### Searching among crystals of space group P3m1 that contain sulfur for a given bulk modulus

This search looked for a crystal among 14 crystals of space group P3m1 that contain sulfur with a bulk modulus of 41 GPa, within 1 GPa. The bulk modulus was computed one candidate at a time, with PBE in VASP. From earlier calculations, the mean nearest-neighbour distance of every candidate was already known. These values are listed below.

| candidate | mean nearest-neighbour distance (Å) |
|---|---|
| Cd4Hg2Te5S | 2.79 |
| Mg2SeS | 2.50 |
| LiYSO | 2.19 |
| MgZn2Hg3S6 | 2.45 |
| Zn2BeSeS2 | 2.26 |
| Cd2SeS | 2.60 |
| Zn2CdHg3S6 | 2.47 |
| MgCd3Te2S2 | 2.63 |
| Zn4TeSeS2 | 2.43 |
| Hg2SeS | 2.63 |
| CdHg2S3 | 2.59 |
| Cd4Te2SeS | 2.71 |
| MgCd2SeS2 | 2.55 |
| Zn3SeS2 | 2.38 |

Earlier results for crystals of space group P3m1 that contain sulfur showed that those with a larger mean nearest-neighbour distance mostly had a lower bulk modulus, and this was used to guide the choice of candidates.

The search began with Hg2SeS. Its bulk modulus came out as 45 GPa.

The value was too high. The next candidate therefore had a larger mean nearest-neighbour distance: Cd4Te2SeS, with 2.71 Å, which gave 41 GPa.

This was the crystal that was being looked for, so the search ended.